### Which pressure gives the target lattice parameter a in TaVO5 (Cmcm)

Runs in VASP with r2SCAN are used to find the pressure at which the lattice parameter a of TaVO5 (Cmcm) comes to 6.9469 Å, to within 0.0080 Å. No setting other than 0, 2, 4 and 6 GPa can be run.

Starting at 0 GPa, the value comes out at 7.0053 Å. The value so far is too high. Since pressure usually shortens the lattice parameters, the next setting is 2 GPa, on the side this points to. It gives 6.9484 Å. The result is within the tolerance. The search is complete after two runs.